# Finding the biaxial strain in the (0001) plane that gives Mg2ZnO3 (P-3m1) a chosen maximum zone-centre phonon frequency without LO shift

The aim is to find the biaxial strain in the (0001) plane that gives Mg2ZnO3 (P-3m1) a maximum zone-centre phonon frequency without LO shift of 648 cm⁻¹, to within 2 cm⁻¹. Runs with LDA in VASP settle the question. Runs are available only at the following settings: -1.2, 0, +1.2 and +2.4 %.

The search starts at 0 %, which gives 634 cm⁻¹. That is too low. One run does not show which way to go, so a second run follows at +2.4 %. It gives 607 cm⁻¹.

Drawing a straight line through the last two results puts the target near -1.2 %. The closest setting on offer is -1.2 %, and it gives 648 cm⁻¹. That falls within the tolerance, which completes the search in three runs.